Below, 11 crystals that contain arsenic are examined one at a time until one has a minimum direct gap within 0.030 eV of 1.239 eV. Each minimum direct gap is calculated with PBE in Quantum ESPRESSO.

For all candidates the mean atomic mass is already known. It is listed here.

| candidate | mean atomic mass (u) |
|---|---|
| AlGa2AsP2 (Imm2) | 51 |
| Al7As5P2 (R3m) | 45 |
| Al5As4P (R3m) | 47 |
| AlGaBAs3 (C222_1) | 55 |
| TaAsO4 (Cmmm) | 53 |
| Al3AsP2 (P3m1) | 36 |
| Ga4AsP3 (P-43m) | 56 |
| Co2SbAsS2 (P2_1) | 63 |
| BaLa3As3S (P-6m2) | 101 |
| Al8As7P (Pm) | 48 |
| Ga6AsP5 (Pmm2) | 54 |

In earlier results for crystals that contain arsenic, the minimum direct gap was mostly smaller when the mean atomic mass was higher. The next candidate is chosen with this in mind. We start with BaLa3As3S. Its minimum direct gap is 1.190 eV. The value lies below the target. The next candidate, Co2SbAsS2, has a lower mean atomic mass of 63 u and yields 0.702 eV. The result for Co2SbAsS2 moved away from the target, against the rule of thumb, so the mean atomic mass is not all that counts. The search continues. Since the value falls short of the target, Al7As5P2 was taken next because of its lower mean atomic mass of 45 u. The result is 1.931 eV. A linear estimate from the last two results points to a mean atomic mass of about 55 u. The closest candidate left is AlGaBAs3, at 55 u. It gives 1.138 eV. Drawing a straight line through the last two results, we expect the target near a mean atomic mass of 54 u. Ga6AsP5, with 54 u, is the nearest remaining candidate and gives 1.251 eV. So this is the crystal that was looked for, and no further candidates need to be checked.